The aim here is to find the biaxial strain in the (001) plane at which B2AsN (P-4m2) has a volume per atom of 9.687 Å³, within 0.030 Å³. The volume per atom was calculated with GFN1-xTB in tblite 0.8.0. Runs could be performed only at -2, -1, 0, +1 and +2 %.

The first run, at 0 %, gives 9.563 Å³. Our value is too low. We know that stretching a crystal usually gives it more volume, so the next setting to try is +2 %, and it yields 9.823 Å³. Fitting a straight line to the last two points gives an estimate of about +1.0 %. The next run is at the nearest available setting, +1 %, and gives 9.693 Å³. With this, the target of 9.687 Å³ is met within the tolerance, and the search is finished after three runs.